Let's find which of 14 films with (11-20) faces reaches a surface energy of 0.344 J/m², within 0.050 J/m². The surface energy of each candidate comes from MACE-MPA-0+D3(BJ) in MACE 0.3.16, one at a time. The table below lists the mean nearest-neighbour distance for every candidate, taken from earlier calculations.

```
candidate	crystal structure	film	mean nearest-neighbour distance (Å)
CdPbSeS(11-20)	R3m	4.1 Å	2.64
Ga4InP5(11-20)	R3m	5.9 Å	2.35
Al2Ga2InSb5(11-20)	R3m	6.7 Å	2.65
ScGaN2(11-20)	P3m1	5.1 Å	1.93
AlInP2(11-20)	R3m	8.0 Å	2.39
CdHgTeSe(11-20)	R3m	4.6 Å	2.67
MgZnCdO3(11-20)	P3m1	8.4 Å	1.98
LaYO3(11-20)	P3m1	5.7 Å	2.24
MgTiO3(11-20)	R3c	10.1 Å	1.89
GaAlSb2(11-20)	R3m	8.8 Å	2.64
ZnGeN2(11-20)	R3m	8.0 Å	1.86
MgZnSeS(11-20)	P3m1	6.1 Å	2.36
MgBeO2(11-20)	P3m1	6.1 Å	1.65
MgCdTe2(11-20)	P3m1	4.6 Å	2.75
```

Among films with (11-20) faces, a larger mean nearest-neighbour distance has mostly gone with a lower surface energy in earlier results, so we can use the mean nearest-neighbour distance as a guide.

1. We start with CdHgTeSe(11-20), and its surface energy comes out at 0.283 J/m².
2. Since that's too low, we look for a smaller mean nearest-neighbour distance. For CdPbSeS(11-20) the mean nearest-neighbour distance is 2.64 Å, and the result is 0.364 J/m².

Since the result is within the tolerance of the target value, this is the crystal we wanted.